Tuning the band gap of Ca4As2O (I4/mmm) by strain along [001] under uniaxial stress

Using VASP with TPSS, I looked for the strain along [001] under uniaxial stress at which the band gap of Ca4As2O (I4/mmm) came to 1.292 eV, allowing a deviation of 0.002 eV. All structures had been relaxed with PBEsol first, and the calculations here were done on those. Only the settings -1, 0, +1 and +2 % were available for runs, so I could not check anything in between.

At 0 %, the first result was 1.228 eV. The value was below the target, but a single run gave no direction, so I tried +2 % as well. That gave 1.297 eV. The target lay between the results at 0 % and +2 %, so the next run was at +1 %, between the two. It gave 1.285 eV. In the end there was no suitable setting. The target of 1.292 eV fell between the results of +1 % and +2 %, adjacent settings whose values both lay outside the tolerance. The nearer one was +2 %, with 1.297 eV, and a linear estimate placed the target near +1.6 %.